For LiAgSnSb2 (P-4m2), the question is which share of Sb replaced by As yields a lattice parameter a of 4.4381 Å, within 0.0200 Å. The answer is sought through PET-OMat-S calculations performed with UPET 0.3.1. Only the settings 0, 25, 75 and 100 % are accessible to the calculations.

The search begins at 0 %, which gives 4.7617 Å.

An extreme setting was used for the first run, and the resulting value exceeded the target. The remaining settings all lie on one side of it. Of these, 25 % came next and gave 4.6830 Å.

The change was in the right direction but insufficient. Continuing to 75 % yields 4.5201 Å.

The direction was correct, though the step was too small. At 100 %, further on, the value is 4.4398 Å.

The value is sufficiently close to the target of 4.4381 Å, and the search is complete after four runs.